This work finds, by PBE calculations with VASP 6.6.1, the share of As replaced by P for which the refractive index of Al5GaAs6 (Pmm2) equals 3.152 to within 0.010. The accessible settings are limited to 0, 16.7, 50, 83.3 and 100 %.

Initially, at 0 %, the value is 3.203. An initial calculation at the limit of the range gave a value above the target. Only settings in one direction are therefore left, and 50 % follows with 3.049. Linear estimation from the last two points suggests about 17 %, so 16.7 % is run next, yielding 3.152. The result agrees with the target of 3.152 within the tolerance, and the search is complete.